This section seeks, among 8 crystals of space group P3m1 that contain selenium, a crystal whose band gap equals 0.595 eV to within 0.050 eV, with each candidate calculated in turn using PBE+D4 as implemented in VASP. Previous calculations supply the mean nearest-neighbour distance of all candidates considered here, which are listed in the following table.

| candidate | mean nearest-neighbour distance (Å) |
|---|---|
| Al2SeS | 2.381 |
| Ga3InSe2S2 | 2.452 |
| ZnCdSe2 | 2.507 |
| Bi5SbTe5Se | 3.065 |
| Ga3InSe4 | 2.509 |
| Bi2Sb4Te5Se | 3.024 |
| Zn2Cd2SeS3 | 2.432 |
| Ga3InTe2Se2 | 2.575 |

For crystals of space group P3m1 that contain selenium, earlier results indicate that a larger mean nearest-neighbour distance mostly comes with a smaller band gap. This relation is used to direct the search.

The search opens with Zn2Cd2SeS3, for which the band gap comes to 1.164 eV.

The result lies above the target, so the next candidate should have a larger mean nearest-neighbour distance. This is Ga3InTe2Se2, whose mean nearest-neighbour distance is 2.575 Å, and it yields 0.343 eV.

A straight line through the last two results puts the target at a mean nearest-neighbour distance of about 2.531 Å. Among the remaining candidates, Ga3InSe4 comes nearest, with 2.509 Å, and it gives 0.603 eV.

The search therefore ends with this crystal, which matches the target of 0.595 eV after three runs.